Among 13 crystals that contain selenium, one with a density of 6.1 g/cm³ (tolerance 0.2 g/cm³) is sought. Each candidate is calculated in turn at the rVV10 level in the unnamed code.

The mean atomic mass of each candidate is already known and is listed below.

| candidate | structure | mean atomic mass (u) |
|---|---|---|
| Cd2SeS | P4/mmm | 84.0 |
| NbMo3Te6Se2 | Imm2 | 108.7 |
| PbSeO3 | P2_1/m | 66.8 |
| GaGeBi3Se7 | P3m1 | 110.2 |
| Pt3Te2Se4 | P3m1 | 128.5 |
| Ge3Se2S4 | P-3m1 | 56.0 |
| Sn4Te3Se4S | Pm | 100.5 |
| WMoSe4 | Pmma | 99.3 |
| NiSe2 | P6_3/mmc | 72.2 |
| GeSe | rock salt | 75.8 |
| NbPtSe2S2 | C2/m | 85.0 |
| H2SeC6S2Br2 | P-1 | 29.0 |
| W2TeSe3 | P-3m1 | 122.0 |

Earlier results show that densities of crystals that contain selenium mostly rise with their mean atomic masses. The choice of candidates follows this.

1. The search starts with NbMo3Te6Se2, which gives 7.0 g/cm³.
2. The result exceeds the target. The next candidate has a lower mean atomic mass: WMoSe4 (99.3 u), which gives 7.7 g/cm³.
3. WMoSe4 moved the result away from the target. The mean atomic mass is evidently an incomplete guide, and the search continues. Since the value is above the target, NiSe2 is chosen next for its lower mean atomic mass of 72.2 u. It yields 6.0 g/cm³.

With this result the target of 6.1 g/cm³ is met. This is the crystal sought.